Calculations with MACE-MPA-0+D3(BJ) in MACE, performed for one candidate at a time, were used to find which of 10 crystals that contain lutetium has a Young's modulus of 183 GPa, within 6 GPa.

The volume per atom of each candidate, known from earlier calculations, is listed in the following table.

| candidate | structure | volume per atom (Å³) |
|---|---|---|
| Lu3GaO6 | R3 | 12.41 |
| LaLuTa2O8 | C2 | 12.74 |
| Lu4S5O | C2 | 21.04 |
| LuNbSi2O8 | I-4m2 | 10.99 |
| LuTaO4 | I-4m2 | 14.26 |
| Lu2YGaO6 | P-6m2 | 13.38 |
| LaLuSe3 | Pnma | 26.43 |
| Lu2GaInO6 | P-6m2 | 12.85 |
| LuYAl2O6 | P-3m1 | 11.51 |
| Lu2InSbO6 | R3 | 13.64 |

For crystals that contain lutetium, earlier results indicate that the Young's modulus is mostly lower where the volume per atom is larger. This served as a guide in the search.

We began with LuNbSi2O8, whose Young's modulus comes out as 245 GPa. Being too high, the value calls for a larger volume per atom. For Lu2InSbO6, with 13.64 Å³, the result is 97 GPa. Following the linear estimate of about 12.10 Å³ for the volume per atom, the next candidate was Lu3GaO6 (12.41 Å³), which yields 183 GPa. Since its value matches the target of 183 GPa within the tolerance, this crystal is the one that was looked for.